We want a volume per atom of 17.00 Å³ for Ga2AsN (P3m1), within 0.06 Å³. The setting to change is the biaxial strain in the (0001) plane. All runs are r2SCAN calculations in VASP. The choice is limited to -2.4, -1.2, 0, +1.2 and +2.4 %. A run at a setting in between is not possible.

We begin with 0 % and obtain 16.70 Å³. The last run gives a value that is too low. The next setting follows from the fact that stretching a crystal usually gives it more volume. It is +2.4 %, and it gives 17.28 Å³. A linear estimate puts the target at about +1.2 %. We choose the nearest setting, +1.2 %. The run gives 17.00 Å³. That is within the tolerance, so the search stops here.

The table below lists all runs in the order they were made.

| strain (%) | volume per atom (Å³) |
|---|---|
| 0 | 16.70 |
| 2.4 | 17.28 |
| 1.2 | 17.00 |